With LDA in GPAW 26.7.0, 10 crystals that contain zinc are calculated one at a time until a minimum direct gap within 0.10 eV of 2.72 eV is found. No relaxation was performed at this stage. The structures had already been relaxed with PBEsol. Already available for all candidates is the mean atomic mass, tabulated below.

```json
[
  {"candidate": "Zn2Be2SeS3 (P3m1)", "mean atomic mass (u)": 40},
  {"candidate": "MgZn3Se4 (Pm)", "mean atomic mass (u)": 67},
  {"candidate": "ZnBeS2 (P-4m2)", "mean atomic mass (u)": 35},
  {"candidate": "Ba2ZnWO6 (Fm-3m)", "mean atomic mass (u)": 62},
  {"candidate": "ZnSnN2 (Pna2_1)", "mean atomic mass (u)": 53},
  {"candidate": "HfZn2GeO6 (R3)", "mean atomic mass (u)": 48},
  {"candidate": "ZnSiN2 (Pna2_1)", "mean atomic mass (u)": 30},
  {"candidate": "ZnSnP2 (I-42d)", "mean atomic mass (u)": 62},
  {"candidate": "MgZn2S3 (I-4m2)", "mean atomic mass (u)": 42},
  {"candidate": "Zn3HgS4 (P3m1)", "mean atomic mass (u)": 66}
]
```

Earlier work on crystals that contain zinc shows that a higher mean atomic mass is mostly found together with a smaller minimum direct gap, and this is used to direct the search.

Candidate 1: MgZn2S3. Result: 2.28 eV.

Too low. Moving to a lower mean atomic mass, the search takes ZnBeS2, whose mean atomic mass is 35 u, and obtains 3.18 eV.

A straight line through the last two results puts the target at a mean atomic mass of about 39 u. Of the remaining candidates, Zn2Be2SeS3 (40 u) comes nearest, and it gives 2.78 eV.

This crystal is therefore the one sought, and no further candidates are examined.